The question is which of 13 crystals of three elements has a minimum direct gap of 1.2 eV, within 0.1 eV. The minimum direct gap is calculated with MGGAC in VASP, one candidate at a time. Each crystal structure was first relaxed with r2SCAN. The present values were calculated afterwards.

The mean atomic mass is available for all candidates. The table shows it.

| candidate | structure | mean atomic mass (u) |
|---|---|---|
| Zn5Se4S | R3m | 67 |
| TlAgS | Pnma | 115 |
| In3AsP2 | Imm2 | 80 |
| BaZrN2 | P4/nmm | 64 |
| AlIn3P4 | P-43m | 62 |
| KTaO3 | cubic perovskite | 54 |
| BaCu2O2 | I4_1/amd | 59 |
| LiNbO3 | R3c | 30 |
| Al5As4P | Imm2 | 47 |
| GaAgO2 | P3m1 | 52 |
| CaHfO3 | P6_3/mmc | 53 |
| TiSnBr6 | Fm-3m | 81 |
| CuInS2 | I-42d | 61 |

Guide for the search: earlier results for crystals of three elements. In these, the minimum direct gap is mostly smaller where the mean atomic mass is higher. First, KTaO3 is tried. Its minimum direct gap is 3.4 eV. Too high. The next pick is TlAgS, whose mean atomic mass is higher, at 115 u. It gives 0.8 eV. The result falls short. The search moves to a lower mean atomic mass. The candidate is TiSnBr6, at 81 u. The result is 1.5 eV. Outcome: no crystal found. Range expected for the mean atomic mass: 81 u to 115 u. This range follows from the results so far and the search rule. No untried candidate lies within it. Closest result: 1.5 eV, obtained for TiSnBr6. Runs made in total: three runs.